# Finding the biaxial strain in the (0001) plane that gives Zn2SeS (P3m1) a set density

Using r2SCAN in GPAW, we searched for the biaxial strain in the (0001) plane giving a density of 4.72 g/cm³ for Zn2SeS (P3m1), to within 0.01 g/cm³. The available runs covered -1, 0, +1 and +2 % and no other settings.

Starting at 0 %, we obtained 4.79 g/cm³. The value was too high. Since stretching a crystal usually lowers its density, the next run used +2 %, which gave 4.65 g/cm³. A linear estimate from the last two runs put the target near +1.0 %, so we ran at +1 %, the closest setting available. It gave 4.72 g/cm³. This met the target of 4.72 g/cm³ within the tolerance after three runs in total.

The table below lists all runs described above, in the order in which they were made.

```
strain (%)	density (g/cm³)
0	4.79
2	4.65
1	4.72
```